**Data on MgZn3Te4 (I-42m): density versus share of Zn replaced by Hg**

The search described below seeks the share of Zn replaced by Hg at which MgZn3Te4 (I-42m) has a density of 6.91 g/cm³, within 0.08 g/cm³, with every run done with PBEsol in GPAW 26.7.0. Runs are available at 0, 33.3, 66.7 and 100 % and at no other settings, which means the setting in question can only be one of these.

The initial run is made at 33.3 % and gives 5.85 g/cm³.

The result falls short of the target, and a second point is needed to tell which way to move. At 100 %, the value is 6.90 g/cm³.

This lies within the tolerance, so the search ends here after two runs.